For Nb4Se3S (P-6m2), the pressure is sought that gives a lattice parameter c of 3.43 Å to within 0.01 Å. Each setting is evaluated with PET-OMat-S in UPET. Calculations are available only at 0, 5, 10 and 15 GPa, so the question can be answered only for these settings.

At 0 GPa, the initial calculation yields 3.47 Å. Given that pressure usually shortens the lattice parameters, and that the present value is too high, the setting 5 GPa follows. Its result is 3.45 Å. A straight line through the last two runs reaches the target at about 10.0 GPa. The nearest available setting is 10 GPa, which gives 3.43 Å. This lies within the tolerance, and the search ends.